### Looking among crystals that contain niobium for a given Young's modulus

I look among 8 crystals that contain niobium for one with a Young's modulus of 232 GPa, to within 8 GPa. Each candidate is calculated in turn with PET-OMat-S in UPET 0.3.1. I collect the formation energy of each candidate from earlier calculations in the table below.

| candidate | structure | formation energy (eV/atom) |
|---|---|---|
| ScNbSi4 | F222 | -0.450 |
| ZrNb3N4 | Pmm2 | -1.238 |
| ZrNbIr2 | Amm2 | -0.674 |
| NbNiWSi6 | I4mm | -0.277 |
| TaNbVSi6 | P2 | -0.479 |
| NbGaCS | R3m | -0.191 |
| Ti2NbN3 | Immm | -1.498 |
| NbCo2Ag | Heusler | 0.159 |

For crystals that contain niobium, earlier results suggest that the Young's modulus is mostly lower where the formation energy is higher. I pick candidates on that basis.

The first crystal I calculate is NbCo2Ag, with a Young's modulus of 138 GPa. Since the value is too low, I pick ScNbSi4, whose formation energy is lower at -0.450 eV/atom. Result: 219 GPa. Drawing a straight line through the last two points, I expect the target near a formation energy of -0.548 eV/atom. I take TaNbVSi6 (-0.479 eV/atom) and get 306 GPa. Stopping the search. The rule I followed, together with the results so far, points to a formation energy between -0.479 eV/atom and -0.450 eV/atom for the crystal I am after. I have no untried candidate in that window. Of everything I computed, ScNbSi4 came closest, at 219 GPa.